## Which crystal to pick among indium-doped crystals for a target change in volume per atom

We looked for a crystal among 11 indium-doped crystals whose change in volume per atom is 0.59 %, within 0.10 %, calculating one candidate at a time using PBEsol in the unnamed plane-wave code.

The table lists the distance to the site's neighbours of the candidates, as obtained in earlier calculations.

| candidate | crystal structure | defect | mean distance to neighbours (Å) |
|---|---|---|---|
| Zn2Sn2Sb3As | C2 | In-doped, cell of 32 atoms | 2.761 |
| Al2Ru | Fddd | In-doped, cell of 48 atoms | 2.713 |
| GeO2 | P4_2/mnm | In-doped, cell of 24 atoms | 2.081 |
| Al3GaP2N2 | P3m1 | In-doped, cell of 32 atoms | 2.205 |
| Ir5Sn7 | I4mm | In-doped, cell of 36 atoms | 2.772 |
| Hg4TeSe3 | P3m1 | In-doped, cell of 32 atoms | 2.750 |
| Cd4Te3Se | Pm | In-doped, cell of 32 atoms | 2.836 |
| Zn7TeSe2S4 | R3m | In-doped, cell of 42 atoms | 2.674 |
| MgPb5Se4S2 | C2/m | In-doped, cell of 48 atoms | 2.995 |
| MgGeN2 | Pna2_1 | In-doped, cell of 32 atoms | 2.106 |
| Ti | hcp | In-doped, cell of 36 atoms | 2.902 |

The choice is guided by earlier results for indium-doped crystals. In these, crystals with a larger distance to the site's neighbours mostly have a smaller change in volume per atom.

The search begins with In-doped Cd4Te3Se, which gives 1.11 %. Since the value is too high, the next candidate should have a larger distance to the site's neighbours. That is In-doped Ti, at 2.902 Å, and it yields 0.63 %. This crystal meets the target of 0.59 % and is the one we wanted. The search took two runs.